The question addressed here is which of 12 crystals of three elements reaches a minimum direct gap of 4.357 eV, allowing a deviation of 0.100 eV. Candidates were calculated singly with HSE06 in VASP 6.6.1. The geometries were taken from an earlier relaxation performed with PBE. The table below lists the mean atomic mass of each candidate, which is already known.

| candidate | structure | mean atomic mass (u) |
|---|---|---|
| NaSbO3 | R-3 | 38.5 |
| TlSbO3 | R-3 | 74.8 |
| Y2Ti2O7 | Fd-3m | 35.0 |
| AlHO2 | Pnma | 15.0 |
| TaNbO5 | Cmcm | 50.6 |
| La3AlO6 | Amm2 | 54.0 |
| Li6HgO4 | P4_2/nmc | 27.8 |
| Ge2SnTe3 | Cm | 107.8 |
| SrZn2As2 | P-3m1 | 73.6 |
| NbAlFe2 | Heusler | 57.9 |
| TiMnO3 | R-3 | 30.2 |
| AlBAs2 | R3m | 46.9 |

For crystals of three elements, earlier results indicate that the minimum direct gap is mostly smaller where the mean atomic mass is higher. The choice of candidates follows this tendency.

1. The first candidate is NbAlFe2, whose minimum direct gap comes out as 1.253 eV.
2. The next candidate is AlHO2, selected for its lower mean atomic mass of 15.0 u, since the previous value was too low. Its result is 7.380 eV.
3. Linear estimate from the last two results: a mean atomic mass of about 36.2 u. The closest remaining candidate is Y2Ti2O7, at 35.0 u. It gives 4.418 eV.

The result falls within the tolerance, so this crystal is the one that was looked for, and the search ends after three runs.